For BP (wurtzite), the question is which shear strain between [1-100] and [11-20] gives a mean nearest-neighbour distance of 1.930 Å within 0.001 Å. Each run is an mBEEF calculation in VASP. The entries for this crystal cover 0, +2.25, +4.5 and +6.75 % and no other settings.

The search begins at 0 % with a result of 1.950 Å. Because the first run, at the end of the range, gave too high a value, all remaining candidates lie on one side. The next is +2.25 %, with a result of 1.940 Å. Drawing a straight line through the last two runs puts the target near +4.5 %. The closest available setting is +4.5 %, which gives 1.930 Å. With this run the target of 1.930 Å is reached within the tolerance, after three runs in all.